The task is to find, among 12 crystals that contain palladium, one with a mean nearest-neighbour distance of 2.7382 Å within 0.0100 Å. Candidates are calculated one by one with PBE in GPAW. Known values of the mean atomic mass for all candidates:

| candidate | mean atomic mass (u) |
|---|---|
| HfPd5 (F-43m) | 118.43 |
| Ni3Pd (P-6m2) | 70.62 |
| Mn3PdN (P-4m2) | 57.05 |
| Cu3Pd7 (C2) | 93.56 |
| TiPd (Pmma) | 77.14 |
| Pd2Pt (Immm) | 135.97 |
| Al4AgPd (P4/mmm) | 53.70 |
| PdPtGe2 (Pmc2_1) | 111.69 |
| PdGe (NiAs type) | 89.53 |
| PdPt5 (P-6m2) | 180.30 |
| PdPt3Si4 (I4mm) | 100.50 |
| Co3Ni2Pd5 (P3m1) | 82.63 |

Among crystals that contain palladium, a higher mean atomic mass has mostly gone with a larger mean nearest-neighbour distance in earlier results, and the search uses this as a guide.

1. For the first candidate, Ni3Pd, the mean nearest-neighbour distance comes out as 2.5034 Å.
2. To raise the result, a crystal with a higher mean atomic mass is taken: HfPd5 (118.43 u). Its result is 2.7436 Å.

This is the crystal that was looked for, and the search stops here.